To find which of 13 crystals of two elements had a band gap of 2.002 eV (tolerance 0.100 eV), I calculated the band gap candidate by candidate using VASP 6.6.1 with PBEsol0. I used structures that had been relaxed beforehand with PBE.

I already had the mean atomic mass for all candidates:

| candidate | mean atomic mass (u) |
|---|---|
| SrTe2 (Pa-3) | 114.27 |
| CdTe (zinc blende) | 120.00 |
| GaAs (wurtzite) | 72.32 |
| K2Se (antifluorite) | 52.39 |
| SnO2 (Pbcn) | 50.24 |
| HfO2 (fluorite) | 70.16 |
| SnF2 (P4_12_12) | 52.24 |
| Ag2O (Pn-3m) | 77.25 |
| TiO2 (I4_1/amd) | 26.62 |
| InN (wurtzite) | 64.41 |
| TiO2 (C2/m) | 26.62 |
| GaAs (zinc blende) | 72.32 |
| CdSe (zinc blende) | 95.69 |

Among crystals of two elements, earlier results showed mean atomic mass and band gap mostly moving in opposite directions: a higher mean atomic mass usually meant a smaller band gap. This guided the choice. First I calculated TiO2 (I4_1/amd). Its band gap was 4.206 eV. Too high, so I moved to a higher mean atomic mass and tried HfO2, whose mean atomic mass is 70.16 u. The result was 5.976 eV. The step to HfO2 led away from the target, against expectation, so the mean atomic mass did not tell the whole story. The search continued. Since the value was too high, I went for CdTe, with a higher mean atomic mass of 120.00 u. It came out at 1.954 eV. That was within the tolerance of the target, so this crystal was the one I was looking for.